**Finding a target volume per atom among crystals that contain niobium**

The target is a volume per atom of 13.575 Å³, with a tolerance of 0.100 Å³. The candidates are 9 crystals that contain niobium. The volume per atom comes from MEAM calculations in LAMMPS, one crystal at a time. For all candidates, the mean atomic mass is known in advance. It is listed here.

| candidate | structure | mean atomic mass (u) |
|---|---|---|
| NbC | rock salt | 52.5 |
| NbC | P6_3/mmc | 52.5 |
| Nb3Fe | Fm-3m | 83.6 |
| NbFe2 | P6_3/mmc | 68.2 |
| Nb4C3 | R-3m | 58.2 |
| NbFe3 | Fm-3m | 65.1 |
| Nb4C3 | R3m | 58.2 |
| Nb6Fe7 | R-3m | 73.0 |
| NbFe | CsCl type | 74.4 |

Earlier data on crystals that contain niobium link the mean atomic mass to the volume per atom. A higher mean atomic mass there mostly means a larger volume per atom. This directs the search.

The search starts with NbC (rock salt). The result is 11.852 Å³. This is too low. A crystal with a higher mean atomic mass is next: NbFe3, with 65.1 u. It gives 13.089 Å³. A linear estimate from the last two results gives a mean atomic mass of about 70.1 u. The closest remaining candidate is NbFe2, at 68.2 u. The result is 13.641 Å³. This crystal is the match. The search took three runs.